The aim is to find the pressure at which CuAsBr4 (C2/m) has a lattice parameter b of 3.724 Å (within 0.002 Å), using MACE-MPA-0+D3(BJ) calculations carried out with MACE 0.3.16. Only the settings 0, 0.5, 1 and 1.5 GPa were accessible in the calculations.

Starting at 1.5 GPa, the calculation yields 3.706 Å. Given that pressure usually shortens the lattice parameters, and that the value so far is too low, the next setting is 0.5 GPa. It gives 3.741 Å.

Joining the last two runs by a straight line gives an estimate of about 0.99 GPa, and the closest setting that can be used, 1 GPa, gives 3.723 Å. Thus 1 GPa is the setting sought, with 3.723 Å, reached in three runs.